**Finding the share of Ni replaced by Pd that gives Cs2Ni3Se4 (Fmmm) the wanted formation energy**

We need the share of Ni replaced by Pd that brings the formation energy of Cs2Ni3Se4 (Fmmm) to −0.66 eV/atom, within 0.01 eV/atom. Runs are made with SevenNet-0 in SevenNet. Runs are possible at 0, 33.3, 66.7 and 100 % only.

Run 1 at 33.3 % gives −0.69 eV/atom. Too low, and one point cannot show the trend. Second run at 100 %: −0.76 eV/atom. By a straight line through the last two results, the target lies at about 5 %. Closest setting: 0 %. It gives −0.66 eV/atom. The target was −0.66 eV/atom. This result is within the tolerance, so the search stops.